Which biaxial strain in the (10-10) plane gives Si5Ge7 (P3m1) the mean nearest-neighbour distance we want?

The task is to find the biaxial strain in the (10-10) plane at which Si5Ge7 (P3m1) has a mean nearest-neighbour distance of 2.4248 Å, within 0.0030 Å. I use PBE in GPAW 26.7.0 for the calculations. Keep in mind that the calculations cover just -3, -1.5, 0, +1.5 and +3 %. Values in between were not computed.

At -3 %, the first result is 2.3822 Å.

The current result is too low. I use the fact that stretching a crystal usually moves its atoms apart to choose the side, and run 0 %. The result is 2.4254 Å. This is within the tolerance of the target, so I stop here after two runs.